Search of crystals that contain vanadium for a given formation energy

Which of 12 crystals that contain vanadium has a formation energy of −1.0491 eV/atom, within 0.0900 eV/atom? The formation energy is calculated with r2SCAN in VASP 6.6.1, one candidate at a time.

Earlier calculations provide the mean nearest-neighbour distance of every candidate, listed below.

| candidate | mean nearest-neighbour distance (Å) |
|---|---|
| Ti3VC2N2 (R3m) | 2.1033 |
| VCrO4 (Cmmm) | 1.8918 |
| Cs2BaV4O12 (P4/mmm) | 1.9089 |
| K2LiVS4 (Fddd) | 2.4666 |
| VW2Si6 (C2/m) | 2.5671 |
| MgVO2 (C2/m) | 2.0846 |
| V3Au (Cu3Au type) | 2.7226 |
| VWPC (R3m) | 2.1833 |
| TiVGe2 (Pmm2) | 2.6452 |
| TaVN2 (Cm) | 1.9197 |
| TiVSi4 (Amm2) | 2.4676 |
| VWO5 (Pmn2_1) | 1.7852 |

Among crystals that contain vanadium, those with a larger mean nearest-neighbour distance have mostly had a higher formation energy in earlier results, and the choice of candidates follows this. VW2Si6 comes first and gives −0.3401 eV/atom. To bring the value down, K2LiVS4 with a smaller mean nearest-neighbour distance (2.4666 Å) is calculated next: −1.3799 eV/atom. A straight line through the last two points calls for a mean nearest-neighbour distance of about 2.4986 Å. TiVSi4, whose mean nearest-neighbour distance is 2.4676 Å, comes nearest and gives −0.3973 eV/atom. Search ended without a match after three runs. From the results and the search rule, the wanted crystal should have a mean nearest-neighbour distance between 2.4666 Å and 2.4676 Å, but no untried candidate falls in that range. Closest result: K2LiVS4, at −1.3799 eV/atom.